**Pressure as a control on the band gap of In2Ge2O7 (C2/m)**

At which pressure would the band gap of In2Ge2O7 (C2/m) come to 3.720 eV, within 0.020 eV? We answered this with HSE06@PBE runs in GPAW 26.7.0. All structures had first been relaxed with PBE. The search was limited to the settings for which runs were possible, namely 0, 3, 6 and 12 GPa.

Starting at 0 GPa, we obtained 3.405 eV.

Because the first run, at an extreme setting, already gave a value that was too low, the search could only move in one direction. 6 GPa came next and gave 3.721 eV.

That result lay close enough to the target of 3.720 eV, so no further runs were made.